**Which of the crystals of space group P3m1 that contain tellurium has the wanted maximum zone-centre phonon frequency without LO shift**

Among 12 crystals of space group P3m1 that contain tellurium, I looked for one with a maximum zone-centre phonon frequency without LO shift of 217.3 cm⁻¹, give or take 7.0 cm⁻¹. Each candidate was calculated separately with rVV10 in the unnamed plane-wave code.

Earlier calculations give the following mean nearest-neighbour distance for the candidates:

```
candidate    mean nearest-neighbour distance (Å)
W4TeS7                                    2.4713
TiTeS                                     2.5602
ScInGe2Te5                                2.9469
W2Te3Se                                   2.7079
Pt2TeSe2S                                 2.5795
ScGaGe2Te5                                2.8642
In2GeSb2Te7                               3.0261
Ti2TeSe2S                                 2.5908
PTeI                                      2.8474
W2TeSe3                                   2.6099
SbTeI                                     3.1135
In3GeBiTe7                                3.0198
```

For crystals of space group P3m1 that contain tellurium, earlier results suggest that those with a larger mean nearest-neighbour distance mostly have a lower maximum zone-centre phonon frequency without LO shift. That helps narrow down which candidate to try.

The first candidate is Pt2TeSe2S, and its maximum zone-centre phonon frequency without LO shift comes out at 279.0 cm⁻¹.

Too high. Moving to a larger mean nearest-neighbour distance, the next candidate is W2Te3Se (2.7079 Å), which gives 258.1 cm⁻¹.

Going by a straight line through the last two results, the target sits at roughly 2.9586 Å in mean nearest-neighbour distance. Next is ScInGe2Te5 (2.9469 Å), the closest match left, at 216.8 cm⁻¹.

This crystal fits 217.3 cm⁻¹, which means the search is over after three runs.